Search over strain along [1-100] under uniaxial stress for a prescribed volume per atom of WMoTeSe3 (P3m1)

To identify the strain along [1-100] under uniaxial stress giving a volume per atom of 20.727 Å³ (tolerance 0.020 Å³) for WMoTeSe3 (P3m1), we performed PBE+D3(BJ) calculations in VASP 6.6.1 at several settings. Runs are available at -2.25, -1.5, -0.75 and 0 % and at no other settings.

We began at 0 %, which yields 20.818 Å³.

The value obtained so far is too high. Since stretching a crystal usually gives it more volume, the next run was made at -0.75 %, which gives 20.717 Å³.

This meets the target within the tolerance, and the search is therefore complete.